At which pressure does the change in volume per atom of SrTiO3 (P4mm) reach −6.67 %, within 0.30 %? We answer this with a series of PBEsol calculations in Quantum ESPRESSO 7.5. Runs were possible at 5, 10, 15 and 20 GPa and at no other settings, which limits the question to these points.

We begin at 10 GPa, which yields −4.88 %. The value is too high. Because one run cannot indicate the direction, a second one at 20 GPa is needed, and it gives −8.63 %. The straight line through the two latest points crosses the target at about 14.8 GPa, and the nearest available setting, 15 GPa, yields −6.85 %. The result falls within the tolerance, which ends the search after three runs.

Taken together, the runs form the sequence shown in the table below, from first to last.

| pressure (GPa) | change in volume (%) |
|---|---|
| 10 | −4.88 |
| 20 | −8.63 |
| 15 | −6.85 |